For La2SO2 (P-3m1), the biaxial strain in the (0001) plane giving a minimum direct gap of 3.442 eV within 0.007 eV is located with RPBE calculations in SIESTA. Results can be obtained at -0.75, 0, +0.75 and +1.5 % and at no intermediate or additional settings.

Starting at +1.5 %, the result is 3.455 eV.

With the end of the range already tried and found too high, the remaining settings all lay on one side. Of these, +0.75 % was chosen next. It gave 3.421 eV. No setting meets the target. The target of 3.442 eV lies between the results for the neighbouring settings +0.75 % and +1.5 %, but neither result is within the tolerance. The closest is +1.5 %, with 3.455 eV. A straight-line interpolation between the two reaches the target at about +1.21 %.